Tuning the lattice parameter b of Co3Ni5B4 (Amm2) by pressure

Calculations with PBE in VASP were used to determine the pressure for which Co3Ni5B4 (Amm2) reaches a lattice parameter b of 6.983 Å, within 0.003 Å. Calculations are available only at 0, 2, 4, 6 and 8 GPa, so the answer is limited to these settings.

Starting at 2 GPa, we obtain 7.014 Å.

The value so far is too high, and since pressure usually shortens the lattice parameters, the next run moved to 6 GPa, which gave 6.983 Å. This is within the tolerance, which ends the search after two runs.